**Which thickness of a film with (110) faces gives the wanted minimum direct gap for CdO (zinc blende)**

This search looks for the thickness of a film with (110) faces that gives CdO (zinc blende) a minimum direct gap of 1.73 eV. The tolerance is 0.02 eV. Each run uses HSE06+D3(BJ) in VASP. Before these calculations, the structures had been relaxed with r2SCAN. Settings are fixed in advance. They are 5.4, 7.2, 9 and 10.8 Å, and runs are possible at these only.

The first run is at 10.8 Å. It gives 1.50 eV. Run one sat at the edge of the available settings. It came out too low. The remaining candidates all lie on one side. Next is 7.2 Å. Its value is 1.74 eV. The result meets the target of 1.73 eV within the tolerance. The search stops after two runs.